## Isotropic strain as a means of setting the volume per atom of CaS (rock salt)

Calculations with PBEsol in the unnamed plane-wave code are used to locate the isotropic strain at which the volume per atom of CaS (rock salt) reaches 24.08 Å³ to within 0.10 Å³. Runs are limited to -3, -2.5, -1.5, -0.5, 0, +0.5, +1, +2, +2.5 and +3 %, and no intermediate settings are available.

Starting at −3 %, we obtain 20.39 Å³. So far the value is too low. It is known that a stretched lattice has more volume per atom. The search therefore moves to +0.5 %, which gives 22.68 Å³. A linear estimate from the last two results places the target near +2.64 %. We therefore run at +2.5 %, the closest available setting, and obtain 24.06 Å³. This lies within the tolerance, and the search is complete after three runs in total.